**Searching among crystals with the rock-salt structure for a crystal with a chosen Debye temperature**

Which of 12 crystals with the rock-salt structure has a Debye temperature of 520 K, to within 20 K? The Debye temperature is calculated for one candidate after another with PBEsol in ABINIT. From earlier calculations, mean nearest-neighbour distance is already known for each candidate:

| candidate | mean nearest-neighbour distance (Å) |
|---|---|
| LiH | 1.990 |
| ZrC | 2.335 |
| RbH | 2.963 |
| LiCl | 2.533 |
| BaS | 3.177 |
| CaS | 2.817 |
| LiI | 2.952 |
| LiBr | 2.705 |
| MgS | 2.592 |
| NaH | 2.397 |
| KH | 2.802 |
| SnSe | 2.973 |

For crystals with the rock-salt structure, earlier results indicate that Debye temperature mostly falls where mean nearest-neighbour distance is larger. The search uses this to pick candidates. The first candidate is LiCl, with a Debye temperature of 426 K. The value lies below the target. A candidate with a smaller mean nearest-neighbour distance is needed. NaH, at 2.397 Å, gives 512 K. With this result the crystal that was looked for has been found.